The search seeks, among 10 crystals of space group P-62m, one with an elastic constant C12 of 121.8 GPa to within 4.0 GPa, calculating each candidate in turn with PBEsol in the unnamed code. From earlier calculations, the candidates have the following formation energies.

| candidate | formation energy (eV/atom) |
|---|---|
| Ca3Ag3SbAs2 | −0.789 |
| Zr3Ti3SiGe2 | −0.853 |
| Ti3Nb3SiGe2 | −0.666 |
| ThRb2F6 | −3.601 |
| Ti3In3Ir2 | −0.545 |
| ThNa2F6 | −3.551 |
| Pt5Mo | −0.187 |
| CaLiP | −1.067 |
| YAgSn | −0.667 |
| HfTiSi | −0.813 |

Earlier results for crystals of space group P-62m show that those with a higher formation energy mostly have a higher elastic constant C12, which guides the choice of candidates. The first candidate, Zr3Ti3SiGe2, gives an elastic constant C12 of 74.9 GPa. To raise the result, Pt5Mo, with a higher formation energy of −0.187 eV/atom, is calculated next: 219.4 GPa. From the last two results, a linear estimate gives a formation energy of about −0.637 eV/atom. The closest candidate left is Ti3Nb3SiGe2 (−0.666 eV/atom), which gives 118.0 GPa. This crystal is therefore the one sought, and the search ends.